## Finding the biaxial strain in the (110) plane that gives Rb4ZrSe4 (P-43m) the wanted volume per atom

For Rb4ZrSe4 (P-43m) I looked for the biaxial strain in the (110) plane that gives a volume per atom of 37.3 Å³, accepting a deviation of up to 0.1 Å³. The calculations were done with PBEsol in VASP. Only the following settings can be run: -2, -1, 0, +1 and +2 %.

The first run, at 0 %, gives 36.9 Å³. It is known that stretching a crystal usually gives it more volume. The value I have is too low, so I stepped to +2 % on the appropriate side and obtained 37.8 Å³. A linear estimate from the last two points puts the target near +0.9 %. I ran the closest setting, +1 %, and got 37.3 Å³. That is close enough. The answer is +1 %, with 37.3 Å³, found in three runs.